Adjusting the density of MgSiN2 (Pna2_1) by varying the biaxial strain in the (010) plane

Our question concerns MgSiN2 (Pna2_1): for which biaxial strain in the (010) plane is its density equal to 3.07 g/cm³, within a tolerance of 0.01 g/cm³? We answer it by calculation, using the unnamed plane-wave code with r2SCAN. In the present case, a calculation can be run at -1, 0, +1 and +2 % only.

We begin at 0 % and obtain 3.15 g/cm³. The value so far is too high. We know that stretching a crystal usually lowers its density, so the next setting to try is +2 %. It gives 3.07 g/cm³. Since this value is close enough to the target of 3.07 g/cm³, the search is complete. It took two runs.